The question is which of 10 crystals of space group P2/m has a mean nearest-neighbour distance of 3.0190 Å, within 0.0400 Å. The mean nearest-neighbour distance is calculated for one candidate at a time with PBEsol in the unnamed code.

For each candidate, the mean atomic mass is known in advance:

| candidate | mean atomic mass (u) |
|---|---|
| In4Co7Au | 89.1 |
| Li2YSbSe4 | 67.6 |
| AlInCu2O4 | 41.6 |
| Nb2O5 | 38.0 |
| Sc4AlGa2InN8 | 35.8 |
| TiTa3O8 | 59.9 |
| Al4Co3Ni2Ru3 | 58.8 |
| Mg2AlIn | 47.6 |
| ZnSnPb2Te4 | 138.6 |
| Ni2CuPdSn4 | 95.3 |

Among crystals of space group P2/m, a higher mean atomic mass mostly goes with a larger mean nearest-neighbour distance. This rule comes from earlier results. It is used to pick the next candidate. First, In4Co7Au is calculated. It gives 2.5475 Å. The result falls short. Next comes ZnSnPb2Te4, with a higher mean atomic mass of 138.6 u. The calculation gives 3.0242 Å. This is the crystal sought. The search stops after two runs.